The task is to find, among 12 films with (001) faces, a crystal with an electron affinity of 4.099 eV, give or take 0.100 eV. Calculations with LDA, carried out in Quantum ESPRESSO, are made for one candidate after another. The table below lists, for each candidate, the band gap obtained in earlier calculations.

| candidate | crystal structure | film | band gap (eV) |
|---|---|---|---|
| ZrSO(001) | P2_13 | 8.5 Å | 1.913 |
| WPbO4(001) | I4_1/a | 11.6 Å | 2.639 |
| Sc2AlN3(001) | Cmcm | 6.5 Å | 0.643 |
| SiGeO4(001) | P-42_1m | 11.1 Å | 1.099 |
| TiO2(001) | P4_2/mnm | 8.8 Å | 2.500 |
| AlGaInN3(001) | P2_1 | 14.6 Å | 1.696 |
| Ti3S2O4(001) | – | 9 Å, S at the surface | 0.471 |
| PbS(001) | rock salt | 11.7 Å | 1.051 |
| ZrO2(001) | P2_1/c | 5.2 Å | 3.908 |
| NaF(001) | rock salt | 11.3 Å | 6.001 |
| Fe3Se2S4(001) | – | 8 Å, Se at the surface | 0.308 |
| SiGe(001) | Pmma | 22.0 Å, H-capped | 0.560 |

In earlier results for films with (001) faces, a larger band gap has mostly been accompanied by a smaller electron affinity. We use this trend to decide which of the candidates to examine. We start with Ti3S2O4(001), for which the calculation gives 5.757 eV. Since the value lies above the target, we turn to a crystal with a larger band gap, namely TiO2(001) with 2.500 eV, and obtain 4.146 eV. With that, the search is over, since this crystal matches the target within the tolerance after two runs.